## Which of the crystals of two elements has the wanted density

Which of 11 crystals of two elements has a density of 6.90 g/cm³, within 0.10 g/cm³? We calculate the density for one candidate at a time with PET-MAD-S 1.6+D3(BJ) in UPET 0.3.1.

The following table gives the known mean atomic mass for each candidate.

| candidate | mean atomic mass (u) |
|---|---|
| SiO2 (C222_1) | 20 |
| CaBr2 (fluorite) | 67 |
| BeO (P4_2/mnm) | 13 |
| Li2Te (antifluorite) | 47 |
| BiI (C2/m) | 168 |
| HfS2 (Fd-3m) | 81 |
| BaI2 (P-62m) | 130 |
| Ga2Se5 (C2/m) | 76 |
| Ge3N4 (Fd-3m) | 39 |
| Mg2Sn (antifluorite) | 56 |
| SiC (wurtzite) | 20 |

For crystals of two elements, earlier results link a higher mean atomic mass to a higher density in most cases. The choice of candidates follows this rule. The first candidate is Mg2Sn. Its density comes out as 3.69 g/cm³. Since the value is below the target, the next choice is BaI2, whose mean atomic mass is higher at 130 u. The result is 5.24 g/cm³. We need a higher value and therefore a higher mean atomic mass. The next candidate, BiI (168 u), yields 6.86 g/cm³. This crystal is the one that was looked for, and the search ends.